Search over biaxial strain in the (001) plane for a chosen minimum direct gap of BiSCl (Pnma)

The task is to find the biaxial strain in the (001) plane at which the minimum direct gap of BiSCl (Pnma) reaches 1.83 eV, within 0.01 eV. Calculations with PBE+D3(BJ) in VASP answer this. Calculations are available only at -1.5, 0, +1.5 and +3 %.

The first run is at -1.5 %. It gives 1.97 eV.

A value that is too high came from the first run. That run used a setting at the end of the range. The remaining candidates all lie on one side. +1.5 % comes next. The result is 1.83 eV. The result matches the target of 1.83 eV within the tolerance. No further run is needed.